Which of 11 crystals that contain palladium has a band gap of 2.515 eV, within 0.070 eV? The candidates were calculated one at a time with HSE06@PBE in GPAW to answer this. Each structure entered these calculations after a prior relaxation with rev-vdW-DF2.

Each candidate's mean atomic mass, available before the search, appears in the table below.

| candidate | structure | mean atomic mass (u) |
|---|---|---|
| PdPtSe2S2 | P-1 | 87 |
| PdBr2 | C2/c | 89 |
| PdPtSe4 | P2_1/c | 103 |
| PdBrCl | Cc | 74 |
| PdBrCl | P2/c | 74 |
| PdCl2 | C2/c | 59 |
| PdPtSe3S | P2_1 | 95 |
| PdSeO3 | P2_1/m | 47 |
| PdSe2O5 | C2/c | 43 |
| PdPtS4 | P2_1/c | 72 |
| PdPtSe2S2 | Pc | 87 |

Earlier results for crystals that contain palladium show that those with a higher mean atomic mass mostly have a smaller band gap, and this guided the choice of candidates.

Starting with PdPtSe2S2 (P-1), the calculation yields 1.020 eV.

Since the result lies below the target, the next candidate has a lower mean atomic mass. It is PdSe2O5, at 43 u, and it gives 2.553 eV.

The value is close enough to 2.515 eV to identify this crystal as the one sought, after two runs.